Which strain along [001] under uniaxial stress gives BaSrZr2O6 (Pmm2) an effective electron mass of 0.52 mₑ, to within 0.01 mₑ? PBEsol runs in the unnamed plane-wave code settle this. The accessible settings are limited to -3, -1.5, 0, +1.5 and +3 %.

The search starts at +1.5 %, which gives 0.59 mₑ.
Since the value is too high and the direction is not yet known, the next run is at 0 %. It gives 0.57 mₑ.
The last two runs give a linear estimate of about -3.7 %. At -3 %, the nearest available setting, the result is 0.49 mₑ.
By a straight line through the last two points, the target lies at about -1.9 %. -1.5 % is nearest and gives 0.52 mₑ.
This lies within the tolerance of the target, so no further run is needed. Total: four runs.